## Which of the films that contain tin has the ionisation energy we are after?

Which of 11 films that contain tin has an ionisation energy of 5.408 eV, within 0.100 eV? We calculate the ionisation energy with PBE0@PBE in GPAW, one candidate at a time. The atomic positions and cell shapes were relaxed with PBE first.

We start from the band gap of each candidate, which earlier calculations provide. The values are collected below.

```
candidate         crystal structure                   film  band gap (eV)
SnPbTeSe(11-20)                 R3m                  6.7 Å            1.5
Li2SnN2(10-11)                P-3m1                 10.1 Å            2.7
SnF2(001)                  P4_12_12                 19.3 Å            5.0
SnS2(110)                     I-42d                  8.7 Å            3.4
Sn3S2O4(100)                      –  7 Å, S at the surface            1.8
CsKSnCl6(110)                 F-43m                  7.4 Å            4.9
Cs2SnI6(111)                  Fm-3m                  7.0 Å            2.2
Ge2SnN4(010)                 P2_1/m                  8.1 Å            1.8
K2Sn2SbAs(11-20)               P3m1                  6.5 Å            1.4
SnPbSeS(11-20)                  R3m                  8.5 Å            2.2
ZrSnO4(001)                I4_1/amd                  3.4 Å            2.3
```

We pick candidates with one trend in mind. In earlier results for films that contain tin, a larger band gap mostly came with a higher ionisation energy.

The first candidate is K2Sn2SbAs(11-20), and its ionisation energy comes out as 3.875 eV.

We need a higher result, which points to a larger band gap. Li2SnN2(10-11), with 2.7 eV, gives 4.896 eV.

Drawing a straight line through the last two points, we expect the target at a band gap of about 3.4 eV. We pick SnS2(110), whose band gap of 3.4 eV is nearest, and get 7.750 eV.

This is where the search stops without a match. Going by the results so far and the rule we used to pick candidates, the crystal we want should have a band gap between 2.7 eV and 3.4 eV. None of the untried candidates falls in that window. The closest we got was Li2SnN2(10-11), with 4.896 eV.